This entry searches 15 crystals of space group P3m1 for a minimum optical phonon frequency of 63.3 cm⁻¹. A deviation of 3.0 cm⁻¹ is accepted. Each candidate is calculated in turn with SevenNet-l3i5 in SevenNet 0.13.0.

Earlier calculations give the mean nearest-neighbour distance of each candidate. The table lists these values.

| candidate | mean nearest-neighbour distance (Å) |
|---|---|
| AlGaInAs3 | 2.5169 |
| Ti2VCN2 | 2.1027 |
| NbMo3CN3 | 2.1929 |
| Zn2CdHg3S6 | 2.4761 |
| Zn2CdHg3Se6 | 2.6020 |
| MgHgO2 | 2.0702 |
| TaMoAsC | 2.3061 |
| ZnSnTeSe | 2.6874 |
| Zn2CdHg3Te6 | 2.7862 |
| Ta2WMoP4 | 2.4882 |
| TaMoN | 2.1358 |
| Ga3SbAs2 | 2.5120 |
| MoGeSnC | 2.1764 |
| Al7Co4Ag3 | 2.5318 |
| Ti3Mo3Si2C4 | 2.2064 |

The choice of candidate follows a rule for crystals of space group P3m1. In earlier results, a larger mean nearest-neighbour distance mostly came with a lower minimum optical phonon frequency.

The first candidate is Zn2CdHg3S6. Its minimum optical phonon frequency comes out as 20.2 cm⁻¹.

A result that is too low calls for a smaller mean nearest-neighbour distance. The candidate Ti3Mo3Si2C4 has 2.2064 Å. It yields 49.9 cm⁻¹.

The linear estimate from the last two results is a mean nearest-neighbour distance of roughly 2.0847 Å. MgHgO2, with 2.0702 Å, is the closest of those left, and its result is 65.1 cm⁻¹.

This crystal meets the target of 63.3 cm⁻¹. The search ends here.